**Biaxial strain in the (100) plane and the minimum direct gap of ZrGeO4 (Pmn2_1): locating a target value**

We want the minimum direct gap of ZrGeO4 (Pmn2_1) to be 1.639 eV, within 0.020 eV. The question is which biaxial strain in the (100) plane gives this. Calculations with PBE in Quantum ESPRESSO 7.5 answer it. The runs can be done at -1.5, 0, +1.5 and +3 %. No other settings are possible.

At 0 %, the first calculation gives 1.796 eV. The value exceeds the target. A second point is needed to see the trend. At +1.5 % we get 1.637 eV. With 1.637 eV, the run at +1.5 % meets the target. The search is over after two runs. Between the runs, interpolation puts the exact value of 1.639 eV at about +1.48 %.